Which of 10 crystals of two elements has a volume per atom of 19.6 Å³, within 0.6 Å³? To find out, we calculate the volume per atom of one candidate after another with SOGGA in GPAW 26.7.0.

Each candidate's mean atomic mass, which is known beforehand, is given below.

| candidate | structure | mean atomic mass (u) |
|---|---|---|
| GaN | P6_3mc | 41.9 |
| CdS | wurtzite | 72.2 |
| MoSe2 | P6_3/mmc | 84.6 |
| HfTe2 | CdI2 type | 144.6 |
| SiO2 | I-42d | 20.0 |
| MoTe2 | P6_3/mmc | 117.0 |
| MgB2 | P6/mmm | 15.3 |
| TaS2 | CdI2 type | 81.7 |
| SnSe2 | CdI2 type | 92.2 |
| MoP | WC type | 63.5 |

The choice of candidates is guided by earlier results for crystals of two elements, in which a higher mean atomic mass mostly came with a larger volume per atom.

1. Starting with MoTe2, we obtain a volume per atom of 24.4 Å³.
2. Since the value is too high, the next candidate is MoSe2, with a lower mean atomic mass of 84.6 u. Its result is 20.0 Å³.

This crystal therefore meets the requirement, which completes the search.